### Searching crystals of three elements for a chosen net spin moment per atom

The search covers 10 crystals of three elements. Its aim is a net spin moment per atom of 1.353 μB, within 0.060 μB. Each step is one calculation with SCAN in VASP. These calculations start from structures relaxed with PBEsol. Earlier calculations provide the density of states near the Fermi level for all candidates. The table gives them.

| candidate | structure | DOS within 0.2 eV of the Fermi level (states/eV per atom) |
|---|---|---|
| Fe3WSb4 | P2/m | 0.552 |
| La2NiO4 | I4/mmm | 0.267 |
| MgCoO2 | P4/mmm | 0.335 |
| TiNbO4 | I-4m2 | 0.448 |
| SrRuO3 | P4/mbm | 0.225 |
| Eu2AuGe | Heusler | 2.385 |
| MnAuP | P-62m | 0.582 |
| Cr2CuS4 | P2/m | 0.437 |
| Fe2CoPd5 | P4/mmm | 0.450 |
| MnFe2Ni5 | Cmmm | 0.658 |

Among crystals of three elements, a higher density of states near the Fermi level mostly goes with a larger net spin moment per atom. This rule comes from earlier results. It is used to pick the next candidate.

First, Eu2AuGe is calculated. It gives 3.354 μB. The value is too high. The search moves to a lower density of states near the Fermi level. For MnAuP, with 0.582 states/eV per atom, the result is 1.388 μB. This crystal meets the target of 1.353 μB. The search ends here.